Finding the biaxial strain in the (001) plane at which HfTi3C2N2 (Pmmm) reaches a target strain normal to the plane

To locate the biaxial strain in the (001) plane at which HfTi3C2N2 (Pmmm) attains a strain normal to the plane of 0.84 % within 0.09 %, we performed GFN1-xTB calculations in tblite 0.8.0 at several settings. Only the settings -1, -0.5, +0.5 and +1 % are admissible in the runs, which means that the search proceeds over these values alone.

The search opens with a run at +1 %, which gives −0.85 %.
As the current result is too low and a crystal that is stretched in a plane usually gets thinner across it, the search continues on the side this indicates, with −0.5 %. That run gives 0.44 %.
Drawing a straight line through the two most recent results, we estimate that the target is reached near −0.97 %. We therefore run at −1 %, the closest available setting, and obtain 0.89 %.
The result therefore agrees with the target of 0.84 % within the tolerance, and no further runs are needed.

All calculations made in the course of this search appear in the table below, in the order in which they were run.

```
strain (%)	normal strain (%)
1	-0.85
-0.5	0.44
-1	0.89
```